# MgZnO2 (R-3m): adjusting strain along [0001] under uniaxial stress to reach a prescribed density

At what strain along [0001] under uniaxial stress does MgZnO2 (R-3m) attain a density of 5.466 g/cm³, to within 0.004 g/cm³? Calculations with rigid-ion Morse in LAMMPS 22 Jul 2025 are used to answer this. Calculations are available only at the following settings: -3, -2, -1 and 0 %.

A first calculation is made at -3 % and returns 5.521 g/cm³. The result up to this point is too high. Given that stretching a crystal usually lowers its density, the setting -2 % is examined next. It gives 5.495 g/cm³.

A straight line through the last two results reaches the target at about -0.9 %. The nearest available setting, -1 %, gives 5.468 g/cm³. With this result inside the tolerance, the search is complete after three runs.